**A wanted effective hole mass among crystals of space group Pm that contain selenium: search notes**

Target: an effective hole mass of 0.153 mₑ (tolerance 0.030 mₑ) among 14 crystals of space group Pm that contain selenium. I run r2SCAN+rVV10 in VASP 6.6.1 on one candidate after another.

Table of minimum direct gap for the candidates, taken from earlier calculations:

```json
[
  {"candidate": "Ge3SnTeSe3", "minimum direct gap (eV)": 0.80},
  {"candidate": "Sn4Te2SeS", "minimum direct gap (eV)": 0.49},
  {"candidate": "Pb4TeSe2S", "minimum direct gap (eV)": 0.56},
  {"candidate": "Ge4TeSeS2", "minimum direct gap (eV)": 1.00},
  {"candidate": "Mo4Te7Se", "minimum direct gap (eV)": 0.95},
  {"candidate": "Ge4TeSe3", "minimum direct gap (eV)": 0.99},
  {"candidate": "Ge8Te3Se4S", "minimum direct gap (eV)": 0.83},
  {"candidate": "WMoSe2S2", "minimum direct gap (eV)": 1.60},
  {"candidate": "GeSb2Te3Se", "minimum direct gap (eV)": 0.42},
  {"candidate": "GeSn3Se4", "minimum direct gap (eV)": 1.18},
  {"candidate": "Pb4Bi4Te5Se5", "minimum direct gap (eV)": 0.85},
  {"candidate": "Sn4TeSe3", "minimum direct gap (eV)": 0.99},
  {"candidate": "Sn4TeSe2S", "minimum direct gap (eV)": 0.95},
  {"candidate": "Ge4Te3Se", "minimum direct gap (eV)": 0.50}
]
```

My choice follows earlier results for crystals of space group Pm that contain selenium, in which a larger minimum direct gap mostly came with a larger effective hole mass.

The first crystal I calculate is Pb4TeSe2S, with an effective hole mass of 0.197 mₑ. Too high, so next a crystal with a smaller minimum direct gap: Ge4Te3Se, at 0.50 eV. It gives 0.131 mₑ. This crystal meets the target of 0.153 mₑ, and the search is over.